## Finding the biaxial strain in the (010) plane at which In4Sb3P (Cm) has the desired volume per atom

The question is at which biaxial strain in the (010) plane the volume per atom of In4Sb3P (Cm) reaches 31.82 Å³, within 0.04 Å³. I answered it with PET-OMAD-S+D3(BJ) calculations in UPET. We can run the calculations at 0, +0.8, +1.6 and +2.4 % and at no other setting.

The first run is at 0 % and gives 30.94 Å³. So far the value is too low. The next setting follows from the fact that stretching a crystal usually gives it more volume, which points to +1.6 %. Its result is 31.52 Å³.

Linearly, the last two runs point to about +2.43 %. The nearest setting is +2.4 %, and the calculation there gives 31.82 Å³. That result is within the tolerance of the target, which ends the search.